The question is what biaxial strain in the (001) plane brings the strain normal to the plane of Sr2Ti3PbO9 (P4/mmm) to 0.354 %, give or take 0.070 %. It is settled by r2SCAN calculations in VASP. The choice is restricted to -1, -0.5, +0.5 and +1 %.

A first run is made at -1 %. It gives 0.700 %.

So far the result is too high. It is known that a crystal that is stretched in a plane usually gets thinner across it. The search therefore moves to +0.5 %, which gives -0.334 %.

The last two runs, joined by a straight line, point to about -0.50 %. The run is made at -0.5 %, the nearest setting, and gives 0.344 %.

This is close enough, and the search ends.